## Matching a required static permittivity among crystals of three elements

The search covers 12 crystals of three elements for a static permittivity of 15 ± 1. Each candidate is calculated separately with PBE+D3(BJ) in the unnamed plane-wave code. Earlier calculations provide the following minimum direct gaps for the candidates.

\begin{tabular}{lrr}
\hline
candidate & structure & minimum direct gap (eV) \\
\hline
CaCdBr4 & P2/m & 3.0 \\
W3MoS8 & P-6m2 & 1.5 \\
TaSbC2 & R3m & 1.5 \\
ZnCdCl4 & C2/m & 3.8 \\
Sc2Br3Cl3 & R3 & 3.3 \\
MgZnCl4 & C2/m & 4.5 \\
ZrSnS4 & P-3m1 & 1.5 \\
SiGeS4 & P-4m2 & 1.7 \\
CaPb3I8 & P-3m1 & 2.8 \\
BeIBr & Ima2 & 4.5 \\
GeSiC2 & P-6m2 & 1.5 \\
LuYCl6 & C2 & 4.7 \\
\hline
\end{tabular}

In earlier results for crystals of three elements, the minimum direct gap and the static permittivity mostly move in opposite directions. A candidate with a larger minimum direct gap is therefore expected to have a lower static permittivity.

First run: CaPb3I8, giving 13. The result is below target. Next is SiGeS4, with a smaller minimum direct gap of 1.7 eV, giving 9. The rule of thumb fails for SiGeS4: its result is further from the target. Factors besides minimum direct gap play a part. TaSbC2 follows, chosen for its smaller minimum direct gap of 1.5 eV. Result: 15. The result lies within the tolerance, so the search stops at this crystal.